Screening films with (100) faces for a crystal with a given net spin moment per atom

Suppose we need a crystal with a net spin moment per atom of 0.190 μB, within 0.040 μB, from a set of 9 films with (100) faces. Calculations with PBE in Quantum ESPRESSO are done for one candidate after another. Earlier calculations provide the density of states near the Fermi level of each candidate, and we list these values here.

| candidate | crystal structure | film | DOS within 0.2 eV of the Fermi level (states/eV per atom) |
|---|---|---|---|
| Fe2SiGe(100) | P2_1 | 4.6 Å | 0.682 |
| TiFeB2(100) | Pmn2_1 | 9.1 Å | 0.591 |
| CoCu(100) | C2/m | 16.5 Å | 0.916 |
| CoRuSi2(100) | P2_1 | 9.2 Å | 0.500 |
| FeNi3(100) | I4/mmm | 5.3 Å | 1.237 |
| MnGeSn(100) | P4/nmm | 8.6 Å | 0.698 |
| MnMo(100) | Cmmm | 7.8 Å | 1.068 |
| Hf2TiVSi4(100) | – | 7 Å, V at the surface | 0.647 |
| MnFeNiPd(100) | Ama2 | 6.5 Å | 0.885 |

The choice is guided by a trend seen in earlier results for films with (100) faces: a higher density of states near the Fermi level mostly comes with a larger net spin moment per atom. The first candidate is CoRuSi2(100), and its net spin moment per atom comes out as 0.000 μB. The value lies below the target, so the next candidate should have a higher density of states near the Fermi level. We choose Hf2TiVSi4(100) (0.647 states/eV per atom) and obtain 0.185 μB. This crystal is the one we were looking for, found after two runs.